**A target elastic constant C12 among crystals of the Cu3Au type that contain gold**

One candidate at a time, PBEsol runs in GPAW look for a crystal among 10 crystals of the Cu3Au type that contain gold with an elastic constant C12 of 188 GPa, within 3 GPa. From earlier calculations, the candidates have the following formation energies:

| candidate | formation energy (eV/atom) |
|---|---|
| Ni3Au | 0.1038 |
| LiAu3 | -0.3585 |
| NiAu3 | 0.0977 |
| CuAu3 | -0.0179 |
| AuPt3 | 0.0658 |
| Au3Pd | -0.0631 |
| Cd3Au | -0.1078 |
| Ti3Au | -0.2739 |
| MgAu3 | -0.4093 |
| CrAu3 | 0.1028 |

Among crystals of the Cu3Au type that contain gold, those whose formation energy is higher have mostly shown a higher elastic constant C12 in earlier results. The search uses this as a guide.

1. CrAu3 comes first. Its elastic constant C12 is 156 GPa.
2. Since the result falls short of the target, the next candidate is chosen with a higher formation energy. This is Ni3Au, with a formation energy of 0.1038 eV/atom, and its calculation yields 188 GPa.

This is the crystal that was wanted, and the search ends.